# Tuning the Fermi velocity of Si2SnC (Pmm2) by pressure

The task is to locate the pressure at which Si2SnC (Pmm2) reaches a Fermi velocity of 8.331 ×10⁵ m/s, with a tolerance of 0.020 ×10⁵ m/s. Calculations were done with optB88-vdW in VASP 6.6.1. Runs are available only at 0, 2.5, 5 and 10 GPa.

The first run, at 0 GPa, gives 8.051 ×10⁵ m/s.

The first run used the setting at one end of the range, and its value came out too low. Only settings on one side remain, so 5 GPa is next. It gives 8.321 ×10⁵ m/s. The result meets the target (8.331 ×10⁵ m/s) within tolerance. Search complete.